### A screen of crystals of space group P3m1 for a chosen Fermi velocity

We search 14 crystals of space group P3m1 for one with a Fermi velocity of 2.735 ×10⁵ m/s, within 0.100 ×10⁵ m/s, computing candidates one by one with MS2 in VASP 6.6.1. Prior to these calculations, each structure was relaxed using PBEsol. For guidance, the known mean atomic mass of every candidate is listed here.

\begin{tabular}{lr}
\hline
candidate & mean atomic mass (u) \\
\hline
RhIr2Mo & 146 \\
MnWSeS & 87 \\
TaNbCN & 75 \\
AlCuO2 & 31 \\
Co2NCl & 42 \\
InCuAu2 & 143 \\
InBSb2 & 92 \\
AlAuO2 & 64 \\
Ni2NCl & 42 \\
MnBiSeS & 94 \\
MnCrSeS & 54 \\
Ni2RhMo & 79 \\
MnMoSeS & 65 \\
ZnHgSeO & 90 \\
\hline
\end{tabular}

For crystals of space group P3m1, earlier results mostly pair a higher mean atomic mass with a higher Fermi velocity. Candidates are picked with this in mind.

The first candidate is ZnHgSeO, with a Fermi velocity of 2.873 ×10⁵ m/s. The value lies above the target. Next is MnWSeS, whose mean atomic mass of 87 u is lower, and it gives 4.366 ×10⁵ m/s. The rule of thumb fails for MnWSeS, whose result moved away from the target. Mean atomic mass is not everything, so we keep going. With the result too high, we turn to MnCrSeS, which has a lower mean atomic mass (54 u). Result: 2.684 ×10⁵ m/s. That matches the target of 2.735 ×10⁵ m/s, and the search among crystals stops here.